### Finding the strain along [100] under uniaxial stress that gives LiBeAs (P4/nmm) the wanted volume per atom

Here's the question: at which strain along [100] under uniaxial stress does the volume per atom of LiBeAs (P4/nmm) reach 13.827 Å³, to within 0.020 Å³? We answer it with LDA calculations in VASP 6.6.1. Before guessing, remember that the setting can only be -2, -1, 0, +1 and +2 %, because those are the runs we are able to do.

At 0 %, the first calculation comes out at 13.711 Å³. Here is the reasoning. The value is too low, and stretching a crystal usually gives it more volume. Following that, we pick +2 % and get 13.923 Å³. From a linear estimate based on the last two runs, the target should be near +1.1 %, so the next run is at +1 %, the nearest available, giving 13.818 Å³. Close enough to 13.827 Å³, and the search ends after three runs.